Using UPET with PET-OMAD-S, we search for the share of W replaced by Mo that gives WO3 (P6/mmm) a volume per atom of 14.915 Å³, accepting any result within 0.007 Å³ of this value. Within the present set of calculations, the setting can take only the values 0, 33.3, 66.7 and 100 %, and values in between are not accessible.

Starting at 33.3 %, we obtain 15.009 Å³. The first value is above the target, and to learn which direction to take, we perform a second run at 66.7 %, where the result is 14.965 Å³. Moving on in the same direction, as the last step did not go far enough, we calculate at 100 % and obtain 14.916 Å³. With this value inside the tolerance, the search is complete after three runs.